The aim is to find which of 10 crystals that contain bromine has a formation energy of -1.3195 eV/atom within 0.0400 eV/atom. Calculations with PET-OMAD-S in UPET treat the candidates one after the other.

We list the mean nearest-neighbour distance of all candidates, taken from earlier calculations, in the table below.

```
candidate	structure	mean nearest-neighbour distance (Å)
MgInBr3	Pnma	2.75
Ti2BrN	P-6m2	2.29
Cs4IBr3	Im-3m	3.74
Cs3LuBr3Cl3	R3m	2.88
Rb3AgBr4	Pm-3m	3.28
TlHgBr3	cubic perovskite	2.95
Mg4IBr7	Cm	2.65
Mg4SbBr2N	I-4m2	2.45
Cs3Rb2I3Br2	I4/mmm	3.59
Cs2InAgBr3Cl3	Cmmm	2.79
```

The choice of candidates follows a trend seen in earlier results for crystals that contain bromine. In these, a larger mean nearest-neighbour distance usually comes with a lower formation energy.

Ti2BrN comes first, with a calculated formation energy of -1.0586 eV/atom. Since the result is too high, the next candidate has a larger mean nearest-neighbour distance. Mg4SbBr2N (2.45 Å) gives -0.7332 eV/atom. Mg4SbBr2N departs from the expected trend and moves the value away from the target. Other factors than the mean nearest-neighbour distance play a role, and the search continues. To bring the value down, we move to TlHgBr3, which has a larger mean nearest-neighbour distance (2.95 Å). Its result is -0.6233 eV/atom. With TlHgBr3, the value moves the wrong way, which shows that factors besides the mean nearest-neighbour distance matter. We proceed with further candidates. To bring the value down, we move to Cs4IBr3, which has a larger mean nearest-neighbour distance (3.74 Å). Its result is -1.8183 eV/atom. A straight line through the last two results puts the target at a mean nearest-neighbour distance of about 3.41 Å. Of the remaining candidates, Rb3AgBr4 comes closest (3.28 Å) and gives -1.3556 eV/atom. Rb3AgBr4 meets the target with -1.3556 eV/atom, after five runs.